The search looked for a net spin moment per atom of 0.33 μB, within 0.03 μB, among 15 crystals that contain molybdenum. Each candidate was calculated in turn in the unnamed code at the r2SCAN level. The density of states near the Fermi level of each candidate, known from earlier calculations, was as follows.

```
candidate          DOS within 0.2 eV of the Fermi level (states/eV per atom)
Ba2FeMoO6 (Fm-3m)                                                        0.2
Co5RhMo2 (Amm2)                                                          0.6
Ba2CoMoO6 (Fm-3m)                                                        0.5
Sr2WMoO6 (Fm-3m)                                                         0.2
CrMoC2 (P4/mmm)                                                          0.3
Ni3Ag4Mo (R3m)                                                           0.7
CoMo (R-3m)                                                              0.8
NbCo4Mo (C2/m)                                                           0.7
CoMoSi4 (Cmmm)                                                           0.4
NiMoO3 (R-3)                                                             0.3
TaCrMoC3 (P3m1)                                                          0.4
Sr2CrMoO6 (Fm-3m)                                                        0.2
CoMo (P4/mmm)                                                            0.8
CoMo (CsCl type)                                                         0.8
NbCo6Mo (P4/mmm)                                                         0.9
```

The choice of candidates followed earlier results for crystals that contain molybdenum, in which a higher density of states near the Fermi level mostly came with a larger net spin moment per atom.

The search began with NiMoO3, which gave 0.20 μB. The result was too low, so a crystal with a higher density of states near the Fermi level was taken next: CoMoSi4, whose density of states near the Fermi level is 0.4 states/eV per atom. It gave 0.33 μB. This crystal matched the target of 0.33 μB, and the search was ended after two runs.